Which biaxial strain in the (0001) plane puts the density of HfTiSi2C4 (P3m1) at 5.333 g/cm³, within 0.020 g/cm³? Calculations with vdW-DF-cx in VASP settle it. Runs are only available at -3, -1.5, 0, +1.5 and +3 %.

At 0 % the result is 5.559 g/cm³. The value is too high, and since stretching a crystal usually lowers its density, the next run uses +3 %. It gives 5.327 g/cm³. This is within the tolerance, and the search is done.